At which strain along [001] under uniaxial stress does Ga3Sb2As (I-4m2) have a volume per atom of 26.86 Å³, within 0.03 Å³? The calculations below, done with r2SCAN in VASP, answer this. The setup allows runs at -2.4, -1.2, 0, +1.2 and +2.4 % and at no other settings.

The first setting is 0 %. The result is 26.75 Å³. The value so far is too low. Since stretching a crystal usually gives it more volume, the next run was +2.4 %, which gave 27.02 Å³. From a straight line through the last two points, the target falls at about +1.0 %. At +1.2 %, the nearest setting, the result is 26.88 Å³. The result is within the tolerance. The search is finished after three runs.